### Identification of a crystal with a given density among crystals that contain niobium

The search concerned 10 crystals that contain niobium. A density of 5.77 g/cm³, with a tolerance of 0.09 g/cm³, was to be found, and the candidates were calculated one at a time at the RPBE level with the unnamed plane-wave code. The mean atomic mass was available for every candidate in advance and is tabulated below.

```
candidate,structure,mean atomic mass (u)
NbN,rock salt,53.46
NbW2Mo,Pmmm,139.13
NbBC2,P6_3mc,31.93
NbV2B3,P-3m1,37.87
Zr2HfTi2NbN6,Amm2,52.80
NbV2BC2,P3m1,38.27
NbN,WC type,53.46
NbV2B2C,P-3m1,38.07
ZrTiNbN3,I4mm,45.67
NbV2C3,P-3m1,38.47
```

Earlier results for crystals that contain niobium show that those with a higher mean atomic mass mostly have a higher density. This is used to guide the choice of candidates. The first candidate was NbBC2, for which a density of 5.00 g/cm³ was obtained. The value falls short of the target. Accordingly, NbV2C3, whose mean atomic mass is higher at 38.47 u, was calculated next and yielded 6.44 g/cm³. A linear estimate from the last two results placed the target at a mean atomic mass of about 35.43 u. The nearest candidate left was NbV2B3 (37.87 u), which gave 5.80 g/cm³. This crystal is therefore the one that was sought, and the search is ended.